## On the pressure required for a target band gap in PbTiO3 (P4mm)

The question addressed here is at which pressure the band gap of PbTiO3 (P4mm) equals 1.34 eV to within 0.01 eV. Calculations with PBEsol in CP2K are used to answer it. The available runs are restricted to the settings 0, 4, 8 and 12 GPa.

A first calculation at 0 GPa gives 1.59 eV. Because the initial run was made at the extreme setting and its value was too high, the search could continue in one direction only. At 8 GPa the value is 1.40 eV.

From the last two runs, a linear estimate puts the target at approximately 10.5 GPa. The next run is therefore at 12 GPa, the nearest setting available, and gives 1.34 eV. This lies within the tolerance, and the search is complete after three runs.